## Determination of the strain along [1-100] under uniaxial stress at which Se (P3_221) attains a target band gap

For Se (P3_221), the strain along [1-100] under uniaxial stress giving a band gap of 0.279 eV, with a tolerance of 0.008 eV, was searched for. The calculations were carried out at the LDA level using GPAW 26.7.0. The calculations were based on structures relaxed in advance with PBE+D3(BJ). Only the settings -4.5, -3, -1.5 and 0 % can be used for the runs.

At 0 %, a value of 0.347 eV was obtained in the first run. A value above the target was obtained in the first run, which used a setting at one end of the range. The search is therefore continued on the one remaining side, with -3 %. The result is 0.262 eV. With the target lying between the results for -3 % and 0 %, the next calculation was performed at -1.5 %, which gave 0.303 eV. No setting reaches the target within the tolerance. The target of 0.279 eV lies between the results for the neighbouring settings -3 % and -1.5 %, but neither result is close enough. The closest is obtained with -3 %, at 0.262 eV. A straight line between the two results reaches the target at about -2.4 %.